Task: find the biaxial strain in the (11-20) plane at which the density of CoIr (R-3m) reaches 16.4 g/cm³, within 0.1 g/cm³. Calculations with SevenNet-l3i5 in SevenNet answer this. Permitted settings for the runs are -2.4, -1.6, -0.8 and 0 %. Intermediate values are not available.

A first calculation at -1.6 % yields 16.7 g/cm³.

The current value is too high, and stretching a crystal usually lowers its density. The search therefore moves to 0 %. The result there is 16.4 g/cm³.

This is close enough to 16.4 g/cm³. The search is complete.